# Searching crystals that contain potassium for a wanted density

Among 12 crystals that contain potassium, we want one whose density is 3.95 g/cm³, within 0.05 g/cm³. The density comes from PET-OMAD-S calculations in UPET, one crystal at a time.

For every candidate, the mean atomic mass is known in advance. Here it is.

| candidate | structure | mean atomic mass (u) |
|---|---|---|
| KLaSn2Te6 | P4/mmm | 118.1 |
| CsK3I2Cl2 | I4/mmm | 71.9 |
| RbKTiCl6 | F-43m | 42.8 |
| KSbS2 | C2/c | 56.2 |
| K3NaS2O8 | P-3m1 | 23.7 |
| KBr | CsCl type | 59.5 |
| CsKF2 | P4/mmm | 52.5 |
| KNaAl2Ge2 | P4mm | 43.6 |
| K5AuAs2 | P6_3/mmc | 67.8 |
| K5NaSe3 | P-62m | 50.6 |
| KAlTeS | Pmm2 | 56.4 |
| KSnI3 | cubic perovskite | 107.7 |

Among crystals that contain potassium, the density is mostly higher where the mean atomic mass is higher. This is known from earlier results. We choose candidates with it in mind. Candidate 1 is KBr. We get a density of 3.25 g/cm³. This falls short. We try CsK3I2Cl2, with a higher mean atomic mass of 71.9 u. It gives 2.96 g/cm³. With CsK3I2Cl2, we are further from the target than before. The rule of thumb is not exact, and the mean atomic mass is not the whole story. We continue. Since the value falls short of the target, the search moves to a higher mean atomic mass and takes KSnI3 (107.7 u). Its result is 3.95 g/cm³. So this crystal is the one we wanted. We stop.